**Which of the crystals that contain tantalum has the wanted mean nearest-neighbour distance**

The question is which of 14 crystals that contain tantalum reaches a mean nearest-neighbour distance of 1.9718 Å, to within 0.0300 Å. Each candidate is calculated separately with SevenNet-l3i5, using SevenNet 0.13.0. We already know the mean atomic mass of each candidate. These values are listed here.

```
candidate   structure  mean atomic mass (u)
Ba3TaPb2O9     P4/mmm                  76.8
TaNi3            Pmmn                  89.3
TiTaNb2O8          Pm                  45.2
TaMoAsC          P3m1                  91.0
TaNbAsP            Pc                  94.9
TiTaWC3          Imm2                  74.8
TaAsP            P2/m                  95.6
LiTaO3            R3c                  47.2
Ta2CdO6      P4_2/mnm                  63.4
Ba2YTaO6        Fm-3m                  64.1
TaNbO4           Cmmm                  56.3
Ta2WMo3          Amm2                 138.9
Li3Ta2NbO9      P-3m1                  41.3
LaCeTa2SeS       P4mm                 125.3
```

Earlier results for crystals that contain tantalum show that those with a higher mean atomic mass mostly have a larger mean nearest-neighbour distance. This rule guides the choice of the next candidate.

The first candidate is Ba3TaPb2O9. Its mean nearest-neighbour distance comes out as 2.2751 Å.

To lower the result, we choose a lower mean atomic mass. The candidate TiTaNb2O8 (45.2 u) gives 1.9747 Å.

The value is within the tolerance. This crystal is therefore the one sought, and the search ends after two runs.